The aim here is to find the biaxial strain in the (0001) plane at which MgSc2C2 (P-6m2) has a band gap of 0.673 eV, to within 0.006 eV, using HSE06 in VASP. The structures used here come from a prior relaxation with PBE. The choice is restricted to the settings -1, -0.5, 0, +0.5 and +1 %, since runs are possible at these values only.

We start at +0.5 %, which gives 0.702 eV. This is too high, and a single run does not show which way to go, so a second run follows at -0.5 %. It gives 0.640 eV. From a linear estimate based on the last two runs, the target lies at about +0.03 %. Running at 0 %, the nearest available setting, yields 0.672 eV. This is close enough to the target of 0.673 eV, within the tolerance, and the search ends after three runs.